At which biaxial strain in the (0001) plane does the mean nearest-neighbour distance of AlGaIn2O6 (R3) come to 1.997 Å, within 0.002 Å? Calculations with PBEsol in Quantum ESPRESSO are used to answer this. Calculations are available only at the following settings: 0, +1, +2 and +3 %.

Starting at 0 %, the result is 1.962 Å. The next run uses +1 % and gives 1.973 Å. This choice follows from the value so far being too low, since stretching a crystal usually moves its atoms apart. Drawing a straight line through the last two results gives about +3.2 % for the target. The run is made at +3 %, the nearest available setting, and yields 1.996 Å. The result agrees with the target of 1.997 Å within the tolerance, so the search stops here.